**Crystals that contain gallium: looking for a chosen Young's modulus**

Which of 13 crystals that contain gallium has a Young's modulus of 99.9 GPa, within 6.0 GPa? We calculate the Young's modulus one candidate at a time with MACE-MPA-0 in MACE.

For each candidate, the formation energy from earlier calculations is as follows.

| candidate | structure | formation energy (eV/atom) |
|---|---|---|
| CaGa2Si2O8 | P-3c1 | −2.707 |
| NaGaSe2 | I-42d | −0.873 |
| LiGaO2 | P4_12_12 | −2.155 |
| ScAl4Ga3N8 | Cm | −1.107 |
| ScGaO3 | R3 | −2.733 |
| AlGaTlP3 | P3m1 | −0.250 |
| LaSc2GaO6 | R3 | −3.204 |
| Al3GaIn2P6 | Cm | −0.446 |
| Al2Ga2PN3 | Cm | −0.640 |
| GaAlSb2 | Pmc2_1 | −0.172 |
| AlGaIn2Se6 | R3 | −0.508 |
| Ga5SbAs4P2 | R3 | −0.242 |
| GaInAs2 | P-4m2 | −0.278 |

In earlier results for crystals that contain gallium, the ones whose formation energy is higher mostly have a Young's modulus that is lower, so the formation energy is a useful guide here. Our first calculation is for AlGaTlP3 and gives 78.4 GPa. Too low a value calls for a lower formation energy. The candidate Al2Ga2PN3, with −0.640 eV/atom, is calculated next and gives 162.5 GPa. A straight line through the last two results puts the target at a formation energy of about −0.350 eV/atom. Of the candidates left, GaInAs2 comes nearest (−0.278 eV/atom), and it gives 64.3 GPa. A linear estimate based on the last two results gives a formation energy of roughly −0.409 eV/atom. Among those left, Al3GaIn2P6 is closest at −0.446 eV/atom. Its result is 101.3 GPa. That fits the target of 99.9 GPa, so this crystal is the answer.